Matching a wanted effective electron mass within crystals of space group P2_1/m

Target: effective electron mass of 0.711 mₑ ± 0.100 mₑ among 15 crystals of space group P2_1/m. Candidates are calculated one by one with r2SCAN in GPAW 26.7.0.

The table lists the minimum direct gap of each candidate, taken from earlier calculations.

```
candidate  minimum direct gap (eV)
SnSO3                         3.29
Ge2SnN4                       1.64
Y2O3                          3.35
TaVO5                         2.06
Ag3SnP7                       0.87
HfTiS4                        0.90
LaLuO3                        4.45
HfTiSe4                       0.62
Na2H3CO4F                     5.98
ZrHfSe4                       1.01
Na2ScPCO7                     5.03
SiGe                          0.87
Si5Sn                         0.49
Si2PbN4                       1.37
CdSnO2                        1.27
```

In earlier results for crystals of space group P2_1/m, minimum direct gap and effective electron mass mostly rise together: a larger minimum direct gap goes with a larger effective electron mass. The next candidate is chosen on that basis.

The first candidate is Si5Sn. Its effective electron mass comes out as 0.269 mₑ.

To bring the value up, CdSnO2 is chosen for its larger minimum direct gap (1.27 eV). Result: 0.417 mₑ.

From the last two results on a straight line, the target lies at about 2.82 eV in minimum direct gap. The run on SnSO3 (3.29 eV) gives 0.736 mₑ.

The result is close enough to 0.711 mₑ, and the search ends with this crystal.